Finding the biaxial strain in the (0001) plane that gives SiGe2 (P3m1) the wanted volume per atom

Let's find which biaxial strain in the (0001) plane brings the volume per atom of SiGe2 (P3m1) to 22.1 Å³, within 0.1 Å³. The calculations use PBEsol in VASP 6.6.1. Runs exist for 0, +1.5, +3 and +4.5 %. Those are the only settings we can pick from.

Starting at +1.5 %, the result is 22.3 Å³. The value so far is too high. We know that stretching a crystal usually gives it more volume, so the next setting should lie on the side that corrects this. That points to 0 %, which gives 21.7 Å³. The search stops with no setting found. The two neighbours 0 % and +1.5 % bracket the target, 22.1 Å³, but both results are outside the tolerance. We report +1.5 % as the closest, at 22.3 Å³, and note that a straight line between the two results reaches the target at about +1.0 %.